## Choosing biaxial strain in the (001) plane to set the minimum direct gap of In2O3 (Pbca)

Question: what biaxial strain in the (001) plane gives In2O3 (Pbca) a minimum direct gap of 0.740 eV, within 0.020 eV? The runs below use PBE as implemented in Quantum ESPRESSO. I can run calculations only at the following settings: -3, -1.5, 0, +1.5 and +3 %.

The first run, at 0 %, gives 0.891 eV. Too high so far. I probe −1.5 % to see which way the value moves, and obtain 0.976 eV.

From a straight line through the last two points, the target lies at roughly +2.7 %. I use +3 % and get 0.616 eV. The linear estimate from the last two runs is about +1.4 %. I run the closest setting, +1.5 %, and get 0.748 eV. That is within the tolerance, so the search ends here.

Table of runs, in order of execution:

| strain (%) | minimum direct gap (eV) |
|---|---|
| 0 | 0.891 |
| −1.5 | 0.976 |
| 3 | 0.616 |
| 1.5 | 0.748 |